### Finding the share of S replaced by Se at which SnS2 (Fd-3m) reaches a given mean nearest-neighbour distance

At which share of S replaced by Se does the mean nearest-neighbour distance of SnS2 (Fd-3m) reach 2.75 Å, within 0.01 Å? SevenNet-l3i5 calculations in SevenNet 0.13.0 answer this. Calculations are available only at the following settings: 0, 25, 62.5, 75 and 100 %.

The search begins at 0 %, with a result of 2.60 Å. Because the first setting lay at the limit of the range and the value came out too low, only one side is left to search. The run at 25 % gives 2.63 Å.

The change was in the right direction but too small. Going on to 62.5 % gives 2.67 Å. Still short of the target, the next run goes further, to 100 %, and yields 2.75 Å. The result meets the target of 2.75 Å within the tolerance, so no further run is needed. The search took four runs.